The share of As replaced by Sb at which the Poisson's ratio of Be2SiSnAs4 (I-4) reaches 0.2212, within 0.0006, is sought by calculations with r2SCAN in VASP. Calculations can be carried out at 0, 25, 50, 75 and 100 % and at no other settings.

The initial calculation is performed at 50 % and yields 0.2193. This is too low, and one run does not show which way to go, so a second run is made at 25 %. It gives 0.2174. A straight line through the last two runs reaches the target at about 75 %. The nearest available setting, 75 %, gives 0.2223. 0.2212 is bracketed by the results for 50 % and 75 %, two neighbouring settings, but neither result is within the tolerance, so no setting is found. The nearest result, 0.2223, was obtained for 75 %. Interpolation along a straight line between the two gives about 66 %.